## Setting the surface energy of TiPtSi (Pnma): a search over thickness of a film with (010) faces

TiPtSi (Pnma): the thickness of a film with (010) faces is sought at which the surface energy equals 2.24 J/m² within 0.01 J/m². Runs use r2SCAN in the unnamed code. The available settings are limited to 3.8, 5.7, 7.6 and 9.5 Å.

At 5.7 Å the result is 2.40 J/m². Since the value is too high and a single run gives no direction, the next run is at 7.6 Å. Result: 2.41 J/m². The value moved away from the target, so the next run is on the other side, at 3.8 Å. It gives 2.24 J/m². The target is 2.24 J/m², and this result is within tolerance. The search ends after three runs.